The target is an in-plane stress of 4.096 GPa for Ba2ZrTiO6 (Amm2), within 0.500 GPa. The setting to vary is biaxial strain in the (100) plane. Each run uses PET-MAD-S 1.6+D3(BJ) in UPET. The settings at which a calculation may be performed are restricted to -2, -1, +1 and +2 %.

The first run is at −1 %. It gives −2.702 GPa. So far the result was too low. It is known that more stretching needs more tensile stress. That pointed to +1 % as the next setting. The run gave 2.251 GPa.

The last two runs give a straight line. That line hits the target at roughly +1.7 %. So the next run is at +2 %. It yields 4.173 GPa. This is within the tolerance. The search ends here.

The table shows each run in turn. The first row is the first run made.

```
strain (%)  in-plane stress (GPa)
−1                         −2.702
1                           2.251
2                           4.173
```